## Setting the band gap of ZrPtS4 (P2/m): a search over strain along [010] under uniaxial stress

ZrPtS4 (P2/m): the strain along [010] under uniaxial stress is sought at which the band gap equals 0.37 eV within 0.01 eV. Runs use LDA in VASP. Before these calculations, all structures had been relaxed with PBE+D3(BJ). The available settings are limited to -1.5, 0, +1.5 and +3 %.

The search begins at 0 %, with a result of 0.47 eV. This is above the target. To find which way to go, a second run follows at −1.5 %. It gives 0.51 eV.

The last two runs, joined by a straight line, put the target near +3.7 %. The run at +3 %, the closest setting available, gives 0.36 eV. The run at +3 % meets the target of 0.37 eV with 0.36 eV, after three runs.

Runs, in order of execution:

| strain (%) | band gap (eV) |
|---|---|
| 0 | 0.47 |
| −1.5 | 0.51 |
| 3 | 0.36 |